To find the strain along [1-100] under uniaxial stress at which ScGaInN3 (P3m1) has a band gap of 1.29 eV (within 0.01 eV), I did a series of G0W0@PBE runs with ABINIT. I should mention that the crystal structures were relaxed beforehand with PBE, not with the method used here. We can run at 0, +0.75, +1.5 and +2.25 %, but not at anything in between or beyond those.

I started at +1.5 %, which gave 1.24 eV. Too low, then, though from one point there's no telling which way to go. I therefore did a second run at +2.25 %, which came out at 1.19 eV. Drawing a straight line through the last two results gives about +0.75 % for the target. The closest setting I could use was +0.75 %, and there the result was 1.29 eV. That falls within the tolerance, so no further runs were needed.